**Identifying a crystal with a specified formation energy among crystals that contain tungsten**

This section searches 14 crystals that contain tungsten for a formation energy of 0.337 eV/atom, with a tolerance of 0.050 eV/atom. The formation energy of each candidate is computed in turn with VASP at the r2SCAN level. Earlier calculations provide the volume per atom for all candidates, as listed below.

```
candidate  structure  volume per atom (Å³)
WMoSi4      I4_1/amd                 13.41
VWC           Pna2_1                 11.67
NbW        CsCl type                 16.85
W7Mo            C2/m                 15.71
HfAlWC         P-6m2                 14.59
TiV3W8         P-4m2                 16.77
Ta6WGe7         C2/m                 17.56
TaW5CN5         P3m1                 10.80
Pt2W          I4/mmm                 15.55
Ti2VWSi4        Pmmm                 14.04
WSi3O8          Immm                  8.72
Zr3NbW2N6         Cm                 11.49
WMoSi4        P4/mmm                 13.40
W5S8            C2/m                 17.27
```

For crystals that contain tungsten, earlier results indicate that the formation energy is mostly higher when the volume per atom is larger. This rule guided the next choice.

The first calculation is for WMoSi4 (P4/mmm) and gives -0.385 eV/atom. Since the value is too low, the next candidate should have a larger volume per atom. TiV3W8 (16.77 Å³) is chosen and gives 0.323 eV/atom. This crystal is therefore the one that was looked for.